Selecting from crystals of space group P3m1 by Fermi velocity

Aim: among 11 crystals of space group P3m1, find one with a Fermi velocity of 6.1 ×10⁵ m/s, within 0.2 ×10⁵ m/s. Candidates are calculated one by one with PBE in SIESTA 5.4.2.

Known in advance for all candidates: the mean atomic mass.

```
candidate  mean atomic mass (u)
HfNbN2                     74.9
Cu2AgRh                    84.5
TiTaN                      80.9
RuWN2                      78.2
NiAuSnBi                  145.8
NbMoSiC                    57.2
ZnInNiP                    67.5
ZnInNiSb                   90.2
Ni2PF                      41.8
TaNbCN                     75.0
ZnInNiAs                   78.5
```

Earlier results for crystals of space group P3m1 show that a higher mean atomic mass mostly goes with a higher Fermi velocity. This guides the choice of the next candidate. The first candidate, RuWN2, gives 3.5 ×10⁵ m/s. Being below the target, this result points to a crystal with a higher mean atomic mass. ZnInNiSb, whose mean atomic mass is 90.2 u, gives 7.6 ×10⁵ m/s. Straight-line estimate: mean atomic mass 85.8 u. Next: Cu2AgRh, at 84.5 u. Result 4.2 ×10⁵ m/s. Search ended without a match after three runs. From the results so far and the search rule, the wanted crystal should have a mean atomic mass between 84.5 u and 90.2 u, but no untried candidate falls in that range. Closest result: ZnInNiSb, at 7.6 ×10⁵ m/s.